**Finding the biaxial strain in the (100) plane that gives Co4Ni (Immm) a target strain normal to the plane**

The question addressed here is what biaxial strain in the (100) plane gives Co4Ni (Immm) a strain normal to the plane of 0.5 %, to within 0.1 %. Each step is a calculation with PET-OMat-S, carried out in UPET 0.3.1. The available settings are limited to -2, -1, +1 and +2 %.

At +1 %, the starting point, the result is -0.6 %.

It is known that a crystal that is stretched in a plane usually gets thinner across it. As the value at this point was too low, -1 % was chosen next and returned 0.5 %. The result falls within the tolerance, which completes the search.